For MoSe2 (P6_3/mmc), we want to find the pressure at which the minimum optical phonon frequency comes to 32.5 cm⁻¹, within 0.4 cm⁻¹. We answer this with calculations using r2SCAN+D3(BJ) in VASP. Before we look for an answer, keep in mind that calculations can only be run at a fixed set of settings, namely 0, 1, 2 and 3 GPa.

The search starts at 0 GPa, where the result is 26.1 cm⁻¹.

With 2 GPa, the next run gives 32.3 cm⁻¹. We chose this setting because the first run, made at one end of the range, gave a value that was too low, which leaves only the settings on one side. With 32.3 cm⁻¹ at 2 GPa, we have met the target of 32.5 cm⁻¹. The search took two runs.